The question is which share of Al replaced by Ir gives Al (I4/mmm) a lattice parameter a of 2.806 Å, within 0.001 Å. It was answered by calculations with PBEsol in the unnamed code. Calculations are available only at the following settings: 0, 1.56, 3.12 and 6.25 %.

At 3.12 %, the starting point, the result is 2.820 Å. That is too high, and one run alone does not show which way to move, so a second run was made at 0 %. It gives 2.829 Å.

A straight line through the last two runs reaches the target at about 8.0 %. The nearest available setting is 6.25 %, which gives 2.805 Å. The run at 6.25 % gives 2.805 Å, which lies within tolerance of the target, so the search stops after three runs.